Using GPAW and PBEsol, we search for the biaxial strain in the (001) plane at which Ge (diamond) reaches a volume per atom of 23.302 Å³ within 0.070 Å³. Calculations are available only at the following settings: -2.4, -1.2, 0, +1.2 and +2.4 %.

Starting at 0 %, the calculation yields 23.002 Å³. Physics tells us that stretching a crystal usually gives it more volume. With the current value too low, the search moves to +1.2 %, which gives 23.333 Å³. Here the result meets the target within the tolerance, and the search is complete after two runs. An interpolated estimate for exactly 23.302 Å³ is about +1.09 %.